Target: a maximum zone-centre phonon frequency without LO shift of 285.1 cm⁻¹, within 10.0 cm⁻¹. Candidates: 13 crystals of space group Imm2. Each is calculated in turn with r2SCAN in the unnamed code. The following table gives the mean nearest-neighbour distance of the candidates. These values come from earlier calculations.

| candidate | mean nearest-neighbour distance (Å) |
|---|---|
| TaNbBi2 | 2.8695 |
| MgCdHg3Se5 | 2.6401 |
| Cu2GeS3 | 2.2471 |
| Zn2CdSe3 | 2.4835 |
| Al3Sb2P | 2.4801 |
| Ge5Sn | 2.4861 |
| AlGa2SbAs2 | 2.5033 |
| In5AsP4 | 2.5647 |
| In3AsP2 | 2.5704 |
| CuSi2P3 | 2.2352 |
| GaIn2Sb3 | 2.7194 |
| In2Se2S | 2.4941 |
| LuYAl2O6 | 1.9486 |

The choice of candidates relies on earlier results for crystals of space group Imm2. There, the maximum zone-centre phonon frequency without LO shift mostly falls as the mean nearest-neighbour distance rises. Those with a larger mean nearest-neighbour distance mostly have a lower maximum zone-centre phonon frequency without LO shift. The first candidate is Al3Sb2P. Its maximum zone-centre phonon frequency without LO shift comes out as 413.0 cm⁻¹. Too high. The next pick is MgCdHg3Se5, whose mean nearest-neighbour distance is larger, at 2.6401 Å. It gives 288.3 cm⁻¹. This crystal is the one sought. The search ends after two runs.